Suppose a formation energy of −1.176 eV/atom is required, within 0.100 eV/atom. Which of 12 crystals that contain hafnium provides it? We calculate candidates one at a time, using GPAW with PBEsol. The table gives the known mean atomic mass of the candidates.

```
candidate     structure  mean atomic mass (u)
Zr2HfSiO8           I-4                 43.08
HfTi3Si3Ge           Pm                 59.87
Hf3GeO8            C2/m                 61.34
La4Zr2HfO12         R-3                 58.35
HfMoN              P3m1                 96.15
BaMgZrHfO6          I-4                 52.73
HfNb2Pb3O9         Cmmm                 75.33
HfTiGe2            R-3m                 92.90
HfTiVN3            P3m1                 53.22
Zr3Hf3SiC2N3         Cm                 75.27
Zr2HfTiSe8        P-42m                 86.71
BaSc2HfO6        Pmc2_1                 50.17
```

Among crystals that contain hafnium, earlier results show that the formation energy is mostly higher where the mean atomic mass is higher. This rule guides the search.

For Zr2HfTiSe8, the first candidate, the result is −1.027 eV/atom. To bring the value down, Zr3Hf3SiC2N3 is calculated (mean atomic mass 75.27 u, lower): −1.234 eV/atom. Here we have found the crystal in question, and no further run is needed.